# NiCuPd4Sn2 (Pmmm): adjusting share of Pd replaced by Pt to reach a target lattice parameter c

This search concerns NiCuPd4Sn2 (Pmmm): which share of Pd replaced by Pt gives a lattice parameter c of 7.856 Å, within 0.002 Å? Each run is a SevenNet-l3i5 calculation in SevenNet. We can only run the calculations at 0, 6.25, 12.5 and 25 %.

At 0 %, the first result is 7.845 Å. The value from the first run, made at the extreme setting, is too low. With only one direction left, we take 12.5 % next. The result is 7.863 Å. A linear estimate based on the last two runs gives 7.6 %. Next is 6.25 %, the closest available setting, with a result of 7.857 Å. The value lies within the tolerance of the target, so no further runs are needed.